BN (P6_3/mmc): setting the minimum optical phonon frequency by changing the pressure

The target is a minimum optical phonon frequency of 55 cm⁻¹ for BN (P6_3/mmc), with a tolerance of 1 cm⁻¹. The pressure is varied, and each setting is calculated with rev-vdW-DF2 in VASP 6.6.1. Only the values 0, 1, 2 and 4 GPa can be sampled in the calculations.

The starting point is 0 GPa. It gives 36 cm⁻¹. Run one used the outermost setting, and the value came out too low. The remaining settings are all on one side. The search moved to 1 GPa. This run gave 41 cm⁻¹. The last two runs, joined by a straight line, point to about 3.8 GPa. At 4 GPa, the nearest available setting, the result is 54 cm⁻¹. The value is within the tolerance. No further runs are needed. The search took three runs.

The runs are collected in the table that follows, in the order they were carried out.

| pressure (GPa) | min. optical phonon at Γ (cm⁻¹) |
|---|---|
| 0 | 36 |
| 1 | 41 |
| 4 | 54 |